Reaching a target volume per atom in SiO2 (rutile) by adjusting the pressure

This section asks what pressure brings the volume per atom of SiO2 (rutile) to 7.786 Å³. A tolerance of 0.010 Å³ applies, and the calculations use PET-OMat-S+D3(BJ) in UPET. The accessible settings are limited to 0, 2, 4 and 8 GPa.

Starting at 0 GPa, the calculation returns 7.904 Å³. Because pressure lowers the volume per atom, the search can respond to a value that is too high in a definite way. It continues with 4 GPa. That run gives 7.793 Å³. With this value the target is reached within the tolerance. The search is complete.